Using LDA in FLEUR MaX-R8.1, we look for the biaxial strain in its plane at which WTe2 (single layer) has a minimum direct gap of 1.124 eV, give or take 0.020 eV. The geometries used here come from an earlier relaxation with PBE. Only the settings -1.5, -0.75, 0, +0.75 and +1.5 % can be used for runs.

The first run, at 0 %, gives 1.054 eV. The result lies below the target. A second run at −0.75 % is needed to find the direction, and it gives 1.135 eV.

Since this is close enough to 1.124 eV, within the tolerance, no further runs are needed. The search took two runs in total. If one interpolates between the runs, 1.124 eV itself falls at about −0.648 %.